Question: which of 11 crystals of three elements has a longitudinal speed of sound of 7.0 km/s, within 0.2 km/s? The longitudinal speed of sound is calculated for one candidate at a time, with MACE-MPA-0 in MACE. Earlier calculations give the mean nearest-neighbour distance of each candidate:

| candidate | structure | mean nearest-neighbour distance (Å) |
|---|---|---|
| SiC3O8 | C2 | 1.39 |
| Ru4WMo3 | P-6m2 | 2.73 |
| TiVO4 | P-42_1m | 1.95 |
| Y4Bi3Sb | Pm-3m | 3.16 |
| Pb2SeS | Pmn2_1 | 2.99 |
| CoRuSi4 | C2/m | 2.33 |
| AlInO3 | Imma | 1.96 |
| Zr2Hf3N5 | R-3m | 2.26 |
| Co4Ni3Cu | P-4m2 | 2.49 |
| Gd2YO2 | I4/mmm | 2.59 |
| TiTaAl4 | Imma | 2.72 |

Among crystals of three elements, a larger mean nearest-neighbour distance mostly goes with a lower longitudinal speed of sound, according to earlier results. The choice follows this. Beginning with Y4Bi3Sb gives 3.6 km/s. The result lies below the target. The next candidate therefore has a smaller mean nearest-neighbour distance: Zr2Hf3N5, at 2.26 Å, which gives 6.3 km/s. A straight line through the last two results puts the target at a mean nearest-neighbour distance of about 2.03 Å. Nearest among those left is AlInO3 (1.96 Å), which gives 7.0 km/s. This crystal fits the target, and the search ends after three runs.